This study seeks the share of Ge replaced by C that brings the longitudinal speed of sound of SiGe (zinc blende) to 6.40 km/s, within 0.10 km/s, by means of PET-OMat-S calculations with UPET 0.3.1. Calculations could be carried out only at 0, 25, 50, 75 and 100 %.

An initial calculation at 50 % yields 6.93 km/s. Because the value is too high and one run alone does not reveal which way to proceed, a second calculation at 100 % is carried out. It returns 12.01 km/s. The result departed further from the target, so 25 %, on the other side, is tried next. It returns 6.42 km/s. This falls within the tolerance, and the search is accordingly concluded.